I want to know at what share of Ba replaced by Sr the lattice parameter c of Ba3Si6N2O12 (P-3) comes to 6.202 Å, within 0.004 Å, and I determine this from PBEsol calculations run in VASP 6.6.1. Runs are available only at 0, 33.3, 66.7 and 100 %.

Starting point: 0 %, with a result of 6.437 Å. The first run was at the end of the setting range, and its value was too high. With only one direction left, I moved to 33.3 %, which gave 6.321 Å.

A straight line through the last two runs reaches the target at about 67 %. The nearest available setting is 66.7 %, which gives 6.210 Å. Since the change went the right way but fell short, the next setting is 100 %, further along. Result: 6.201 Å. The result is within tolerance of the target, so no further runs are needed. Total: four runs.